Calculations with SIESTA 5.4.2 at the PBE level are used to find the pressure at which LaPd3B (Pm-3m) has a density of 9.19 g/cm³ ± 0.05 g/cm³. The data set contains runs at 0, 4, 8 and 16 GPa and at no other settings.

Run 1: 0 GPa, result 9.02 g/cm³. 8 GPa is chosen next. The value so far is too low, and pressure raises the density. The run with 8 GPa gives 9.55 g/cm³. Fitting a straight line to the last two results puts the target near 2.6 GPa. The run at 4 GPa, the closest available setting, gives 9.29 g/cm³. Between 0 GPa and 4 GPa, which are neighbours in the set of settings, the result crosses 9.19 g/cm³ without coming within the tolerance. Closest: 4 GPa, 9.29 g/cm³. Estimated position of 9.19 g/cm³ by linear interpolation: about 2.5 GPa.